# Search for a target mean nearest-neighbour distance among crystals that contain gallium

The aim was to find which of 14 crystals that contain gallium has a mean nearest-neighbour distance of 2.767 Å, within 0.030 Å. Candidates were calculated one after another using PBEsol in VASP 6.6.1. The table below gives the known mean atomic mass for each candidate.

| candidate | mean atomic mass (u) |
|---|---|
| GaInSbAs (C2/m) | 95 |
| Ga8As7P (P3m1) | 70 |
| AlGa2SbP4 (Amm2) | 52 |
| Y3AlGaIn3N8 (C222) | 51 |
| Ga3In2AsN6 (P3m1) | 50 |
| GaSbSe3 (Cc) | 86 |
| Ga3Sb3As4P2 (Cm) | 78 |
| GaSbTe2S (R3m) | 96 |
| Ga2In6As7N (Pm) | 85 |
| Al4GaB7N12 (P3m1) | 18 |
| Nb2GaC (R-3m) | 67 |
| Mn6GaInC2 (R-3m) | 54 |
| Al2GaIn2P5 (Imm2) | 51 |
| Ga5Sb2As2P (R3m) | 77 |

For crystals that contain gallium, earlier results indicate that the mean nearest-neighbour distance is mostly larger where the mean atomic mass is higher. The choice of candidates follows this trend.

We started with Y3AlGaIn3N8, which gave 2.213 Å. With the result below the target, we turned to GaSbSe3, whose mean atomic mass of 86 u is higher. It yielded 2.463 Å. The last result fell short of the target. We therefore moved to a higher mean atomic mass and calculated GaSbTe2S (96 u), obtaining 2.782 Å. It is therefore the crystal that was looked for. The search required three runs.